For Si3Ge3N8 (P-6), where does the density hit 4.173 g/cm³, to within 0.004 g/cm³, as we vary the strain along [1-100] under uniaxial stress? We find out with PET-OMat-S in UPET 0.3.1. What we have to work with is a fixed set of settings, namely -1.5, 0, +1.5 and +3 %.

We start at -1.5 %, which gives 4.261 g/cm³. What we have so far is too high. Physics helps here: stretching a crystal usually lowers its density. Following that, the next setting is 0 %, and it gives 4.232 g/cm³. From the last two runs, a straight line suggests about +3.1 %. So +3 % is next, being the nearest we have, and it comes out at 4.175 g/cm³. That result is within the tolerance, and the search ends.